The question for this part of the work was which of 14 crystals of space group Pm that contain silicon reaches a density of states near the Fermi level of 0.216 states/eV per atom, within 0.010 states/eV per atom. We answered it with revPBE calculations in GPAW, one candidate after another. The geometries entering these calculations come from an earlier relaxation with PBEsol. The following table lists the candidates together with their mean atomic mass, known in advance.

| candidate | mean atomic mass (u) |
|---|---|
| ZrTiSiGe | 60.0 |
| Ni2PdIrSi4 | 66.0 |
| ZrTaSiGe | 93.2 |
| Nb3NiSi4 | 56.2 |
| TiCoNi2Si4 | 42.1 |
| Hf3NiSi4 | 88.3 |
| TiNi3Si3Ge | 47.6 |
| Ti3NiSi4 | 39.3 |
| CoNi3Si2Ge2 | 54.6 |
| Zr3NiSi4 | 55.6 |
| NiPd3Pt2Si3 | 94.7 |
| Ni3WSi3Ge | 64.6 |
| ZrNi3Si3Ge | 53.0 |
| TaNi3Si3Ge | 64.2 |

Earlier results for crystals of space group Pm that contain silicon show that those with a higher mean atomic mass mostly have a lower density of states near the Fermi level, and this was used to guide the choice of candidates. We began with CoNi3Si2Ge2 and obtained a density of states near the Fermi level of 0.280 states/eV per atom. That was higher than wanted, so the search continued with Ni3WSi3Ge, which has a higher mean atomic mass at 64.6 u. Its result was 0.403 states/eV per atom. Against our expectation, Ni3WSi3Ge took us further from the target, which shows that the mean atomic mass is not the only factor involved. The search went on nonetheless. With the value above the target, we moved to NiPd3Pt2Si3, whose mean atomic mass of 94.7 u is higher, and found 0.213 states/eV per atom. The search therefore stopped with this crystal as the one being looked for.